This section looks for the share of Si replaced by Ge at which Si (diamond) has a Debye temperature of 578.42 K. A deviation of 10.00 K is allowed. The calculations use Tersoff in LAMMPS 22 Jul 2025. Results can be computed for 0, 25, 62.5, 75 and 100 %, but not for any other setting.

A first run is made at 100 %. It gives 382.89 K. The first result, taken at the outermost setting, was under the target. The search can only move one way from there, so 62.5 % followed, giving 431.47 K. The last step was in the right direction. More of the same change is needed. The run at 25 % gives 499.83 K. The last change helped, but the target is still not met. The next setting, 0 %, goes further in the same direction. It gives 575.13 K. The target of 578.42 K is met within the tolerance. The search took four runs.